## Finding the biaxial strain in the (10-10) plane that gives ZnGeO3 (R3c) a wanted volume per atom

We want the volume per atom of ZnGeO3 (R3c) to be 9.687 Å³, within 0.020 Å³, and vary the biaxial strain in the (10-10) plane to get there. The calculations use rigid-ion Morse in LAMMPS 22 Jul 2025. Only the following settings can be run: -2, -1, 0, +1 and +2 %.

A first calculation at -1 % gives 9.329 Å³. The value so far is too low. Since stretching a crystal usually gives it more volume, the next setting should lie on the side that corrects this, so the next run uses +1 %. It gives 9.569 Å³. A straight line through the last two runs reaches the target at about +2.0 %. The nearest available setting is +2 %, which gives 9.695 Å³. With this, the target 9.687 Å³ is met within the tolerance. The search is complete.